# Screening crystals that contain germanium by effective electron mass

The task is to find, among 12 crystals that contain germanium, a crystal with an effective electron mass of 0.20 mₑ, to within 0.04 mₑ. Each candidate is calculated separately with PBEsol in VASP.

Before we begin, it helps to see what is known. Earlier calculations give the following minimum direct gaps for the candidates.

```
candidate,minimum direct gap (eV)
Si3Ge2SnN8 (Cc),2.78
Li4SiGeS6 (P1),2.70
Tl6SiGeF14 (Cmmm),3.44
HfSi2GeO8 (I-4),2.44
SiGeSn2N4 (Pmc2_1),1.27
Si8GeSnC10 (R3m),2.41
GeSeS (I2_12_12_1),1.75
SiGeSn2O8 (P3m1),1.78
LuNbSiGeO8 (I-4m2),3.15
YTaGe2O6 (Fm-3m),1.32
ZrHfSi2Ge4O16 (C2/m),1.71
Sr2Ca2SiGe (Pmn2_1),0.37
```

In earlier results for crystals that contain germanium, crystals with a larger minimum direct gap mostly show a larger effective electron mass. The choice of candidate follows this trend. Our first calculation is for ZrHfSi2Ge4O16. The effective electron mass is 0.41 mₑ. We are above the target, so the next crystal should have a smaller minimum direct gap. YTaGe2O6 fits, with 1.32 eV, and gives 0.28 mₑ. The last two results define a straight line. It reaches the target at a minimum direct gap of roughly 1.08 eV, so we take SiGeSn2N4, with 1.27 eV. The result is 0.29 mₑ. This is a setback. SiGeSn2N4 lands further from the target, contrary to the rule of thumb, which shows that the minimum direct gap is not the only factor. We keep searching. We are above the target, so the next crystal should have a smaller minimum direct gap. Sr2Ca2SiGe fits, with 0.37 eV, and gives 0.19 mₑ. That value is near enough to the target, and we stop here with this crystal.